# Matching a wanted transverse speed of sound within a set of crystals of space group R-3

Which of these 13 crystals of space group R-3 has a transverse speed of sound of 2.7 km/s, within 0.1 km/s? To find out, we calculate the transverse speed of sound candidate by candidate, with MACE-MPA-0 in MACE 0.3.16.

The following table gives the volume per atom for each candidate, as obtained in earlier calculations.

| candidate | volume per atom (Å³) |
|---|---|
| TaSn2BiO6 | 15.65 |
| CaSnO3 | 13.85 |
| Zr7Pb2O16 | 13.34 |
| CaMgSi2O6 | 11.53 |
| VPbB2O6 | 11.60 |
| AlInB2O6 | 9.43 |
| LaCu3S3 | 19.11 |
| Li2NbSbO6 | 11.00 |
| Ir3RuSe8 | 18.46 |
| Cr3FeS8 | 14.96 |
| Li2TaAsO6 | 10.00 |
| CaPbC2O6 | 13.97 |
| Y2SnPbO6 | 15.97 |

For crystals of space group R-3, earlier results suggest a simple trend: the volume per atom and the transverse speed of sound tend to move in opposite directions, so a larger volume per atom mostly means a lower transverse speed of sound. We let this trend guide the search.

The calculation for TaSn2BiO6 comes first and gives 1.6 km/s. That lies below the target, so we look for a smaller volume per atom. The choice is VPbB2O6, whose volume per atom is 11.60 Å³, and the result is 2.7 km/s. This is close enough to the target, so we have found the crystal in question.